At which biaxial strain in the (10-10) plane does the minimum direct gap of Ba2PCl (R-3m) reach 1.843 eV, to within 0.003 eV? Calculations with HSE06@PBE in GPAW are used to find out. All structures had first been relaxed with PBEsol, and the calculations were then done on them. Runs are possible at -1.5, 0, +1.5 and +3 % and at no other settings.

The first run, at -1.5 %, gives 1.698 eV. With the first run already at an end of the range and its value too low, there was just one direction left to go. Moving that way to +1.5 % gave 1.837 eV.

Moving in the same direction, since the last step did not go far enough, we try +3 % and obtain 1.845 eV. The value lies inside the tolerance, so the search finishes with three runs. Between the runs, the value should equal 1.843 eV exactly at about +2.62 %, by interpolation.